On the biaxial strain in the plane normal to [001] required for a given pressure of Cu2ZnSnS4 (I-4)

Calculations with PBE, performed in the unnamed code, are used to determine the biaxial strain in the plane normal to [001] at which Cu2ZnSnS4 (I-4) attains a pressure of -1.2 GPa, to within 0.3 GPa. The set of settings at which calculations were possible is limited to -1.12, +0.88, +1.23 and +4.26 %.

The starting point is +1.23 %, for which the calculation returns -0.6 GPa.

At this stage the result is too high. It is known that stretching a crystal lowers the pressure in it, and the search therefore moves to +4.26 %. This setting gives -2.0 GPa.

Between the adjacent settings +1.23 % and +4.26 % the result passes the target of -1.2 GPa, but neither lies within the tolerance. The nearest result is that of +1.23 %, namely -0.6 GPa. By linear interpolation, the target would be reached at about +2.53 %.